The question addressed here is at which pressure the mean nearest-neighbour distance of InSiPb (P6_3/mmc) equals 3.0386 Å to within 0.0020 Å. Calculations with r2SCAN in the unnamed plane-wave code are used to answer it. The available runs are restricted to the settings 0, 0.5, 1 and 1.5 GPa.

At 1 GPa, the first run yields 3.0350 Å. As the current value is too low and pressure usually brings the atoms closer together, the search moves to 0 GPa. The result there is 3.0541 Å.

The results at 0 GPa and 1 GPa enclose the target. A run at the intermediate setting 0.5 GPa gives 3.0442 Å. No available setting reproduces the target of 3.0386 Å within the tolerance. It lies between the results for the neighbouring settings 0.5 GPa and 1 GPa, of which 1 GPa is closer, with 3.0350 Å. Linear interpolation between the two gives about 0.80 GPa.